# Which of the crystals of space group P6_3/mcm has the wanted volume per atom

The aim is to find, among 12 crystals of space group P6_3/mcm, a crystal whose volume per atom is 61.05 Å³, to within 1.00 Å³. Candidates are calculated one after the other using PBE in VASP. Below is the mean atomic mass of each candidate, known beforehand.

```
candidate,mean atomic mass (u)
Ba,137.33
Si3F,25.81
CoH3,15.49
B3O,12.11
Mg3H,18.48
Mg3Cd2Te3,85.07
C3N,12.51
TaW2Ge3,127.75
B3C,11.11
CdSn2O3,66.30
SrLi3,27.11
ZrBr3,82.73
```

As a guide, earlier results show that crystals of space group P6_3/mcm with a higher mean atomic mass mostly have a larger volume per atom.

First up is Mg3H, with a result of 17.24 Å³. Too low. Moving to a higher mean atomic mass, the next choice is Ba (137.33 u), which yields 61.43 Å³. This crystal is within the tolerance, and the search is complete.